The search covers 8 crystals that contain bismuth. The goal is an effective electron mass within 0.020 mₑ of 0.717 mₑ, computed with RPBE in SIESTA 5.4.2 for one candidate after another.

From earlier calculations, the candidates have the following minimum direct gaps:

| candidate | structure | minimum direct gap (eV) |
|---|---|---|
| LaGa2BiO6 | R32 | 2.349 |
| LiZrHfBiO6 | I-4 | 2.094 |
| TaPb2BiS6 | C2/m | 0.710 |
| KHf2BiO6 | Pmm2 | 2.965 |
| InBiF4 | Cmmm | 1.666 |
| LaSc2BiO6 | R32 | 1.830 |
| K2CuBiBr6 | Fm-3m | 1.528 |
| La2InBiO6 | P-6m2 | 2.525 |

In earlier results on crystals that contain bismuth, the effective electron mass was mostly larger for those with a larger minimum direct gap. This trend guides the choice.

KHf2BiO6 is calculated first and gives 1.299 mₑ. This is too high, so the next candidate has a smaller minimum direct gap: InBiF4, at 1.666 eV. It gives 0.719 mₑ. This crystal is the match, and the search concludes.